Which of the crystals that contain gallium has the wanted transverse speed of sound

We look among 11 crystals that contain gallium for one with a transverse speed of sound of 2.9 km/s, within 0.1 km/s. Each candidate is calculated separately with PET-OMAD-S in UPET 0.3.1.

For each candidate we already have the mean atomic mass, which is shown here.

```
candidate   structure  mean atomic mass (u)
Ga2IrRu       Heusler                   108
GaAl3As4           Pm                    56
GaInBSb3         P3m1                    93
Ga5Bi3P2         Imm2                   104
Ga2BAs3          P3m1                    63
ScAlGaN3         I4mm                    31
YGaIn2N4       I4/mmm                    56
AlGaIn3N5          Cm                    51
AlGaCu2Se4        I-4                    67
Ga5SbAs4         Imm2                    77
YGa              Cmcm                    79
```

Previous results for crystals that contain gallium indicate that the transverse speed of sound is mostly lower when the mean atomic mass is higher. That helps us choose among the candidates.

The first candidate is AlGaIn3N5, and its transverse speed of sound comes out as 3.2 km/s.

That is too high, so the next candidate has a higher mean atomic mass: GaAl3As4, with 56 u. It gives 2.9 km/s.

This is the crystal that meets the target of 2.9 km/s, so the search is complete.